Our question: which of 14 crystals that contain zirconium has a Young's modulus of 102.76 GPa, within 1.00 GPa? We calculate the Young's modulus for one candidate at a time, with PBE+D3(BJ) in the unnamed plane-wave code. Earlier calculations give the formation energy of each candidate. They are listed below.

| candidate | structure | formation energy (eV/atom) |
|---|---|---|
| ZrHf2PtS8 | P-1 | -1.3015 |
| ZrNb2SnS8 | P3m1 | -1.0827 |
| ZrTi2SnTe8 | P2/m | -0.5533 |
| ZrHfSi2O8 | C2/m | -2.9129 |
| ZrSeS | P-3m1 | -1.5066 |
| ZrWS4 | P-3m1 | -1.1321 |
| ZrTiTe2N | R3m | -1.0925 |
| Zr2Se3S | Cm | -1.4267 |
| ZrWTe2S2 | P-6m2 | -0.7918 |
| ZrPtS4 | P-1 | -1.0060 |
| ZrTe5 | Cmcm | -0.4736 |
| ZrMoS4 | P-6m2 | -1.1612 |
| ZrHf2TeSeS4 | Cm | -1.4723 |
| ZrPtS4 | C2/m | -0.9873 |

Here a rule from crystals that contain zirconium helps. As the formation energy goes up, the Young's modulus mostly goes down in these crystals. We choose accordingly. We start with ZrWS4. The result is 64.36 GPa. Since the value is too low, a crystal with a lower formation energy is chosen next. This is ZrHfSi2O8, with -2.9129 eV/atom, and it gives 102.65 GPa. That is our crystal. In total we made two runs.